Sought: the pressure at which the minimum direct gap of BN (P6_3/mmc) reaches 3.141 eV, within 0.020 eV. This is answered by calculations with PBE in GPAW 26.7.0. The geometries used here come from an earlier relaxation with rev-vdW-DF2. Runs are restricted to the settings 0, 1.5, 3 and 4.5 GPa.

A first run at 0 GPa gives 3.548 eV. The result from the first run, made at one end of the settings, is too high. The search is thus confined to one side, and 3 GPa follows. The value obtained is 3.261 eV.

A straight line through the last two runs reaches the target at about 4.3 GPa. The nearest available setting, 4.5 GPa, gives 3.153 eV. This is within the tolerance of the target, and the search ends.